### Finding the share of P replaced by As that gives LiZnP (half-Heusler) a chosen volume per atom

We want to find the share of P replaced by As at which LiZnP (half-Heusler) has a volume per atom of 17.0 Å³, with a tolerance of 0.1 Å³. To do this, we run PBEsol calculations in GPAW 26.7.0 at several settings. The calculations can only be run at the following settings: 0, 25, 50, 75 and 100 %.

The first run, at 25 %, gives 15.7 Å³. We are below the target. To learn which way to go, we need a second run, and at 50 % it gives 16.1 Å³. The last step went the right way, but not far enough, so we go further, to 75 %. This gives 16.6 Å³. A straight line through the last two runs reaches the target at about 95 %. The nearest available setting is 100 %, which gives 17.0 Å³. The value is within the tolerance, which completes the search after four runs.

Here are the same runs again as a table, in the order in which they were made.

```
share replaced (%)  volume per atom (Å³)
25                                  15.7
50                                  16.1
75                                  16.6
100                                 17.0
```